Among 8 crystals that contain magnesium, one with a shear modulus of 12.71 GPa, within 0.80 GPa, was sought. Candidates were calculated one after another with PET-OMat-S, using UPET 0.3.1. Earlier calculations had given the volume per atom for each candidate, listed in the table below.

<table>
<tr><th>candidate</th><th>volume per atom (Å³)</th></tr>
<tr><td>MgZn3CdSe5 (Imm2)</td><td>25.47</td></tr>
<tr><td>Mg3Be2CdTe6 (Cm)</td><td>30.48</td></tr>
<tr><td>Mg2Cu2SnSb (Pmn2_1)</td><td>20.12</td></tr>
<tr><td>LuMgAl3In3 (P-4m2)</td><td>21.44</td></tr>
<tr><td>Mg3CdTe4 (Cm)</td><td>34.99</td></tr>
<tr><td>MgCd4Te4Se (R3m)</td><td>34.65</td></tr>
<tr><td>Mg2ZnHgTe4 (Cm)</td><td>33.82</td></tr>
<tr><td>Mg2Co3Ni3C2 (P4mm)</td><td>10.86</td></tr>
</table>

The choice of candidates followed earlier results for crystals that contain magnesium, in which a larger volume per atom mostly came with a lower shear modulus.

First, MgZn3CdSe5 was taken, giving a shear modulus of 21.84 GPa. The value lay above the target, so Mg3Be2CdTe6, with a larger volume per atom (30.48 Å³), followed. It gave 16.39 GPa. Drawing a straight line through the previous two results pointed to a volume per atom of about 33.86 Å³. Among those left, Mg2ZnHgTe4 (33.82 Å³) was closest. Its result was 14.00 GPa. Since the value exceeded the target, the next candidate was MgCd4Te4Se, with a larger volume per atom of 34.65 Å³. Its result was 12.81 GPa. The search ended here, since this was the crystal that had been sought.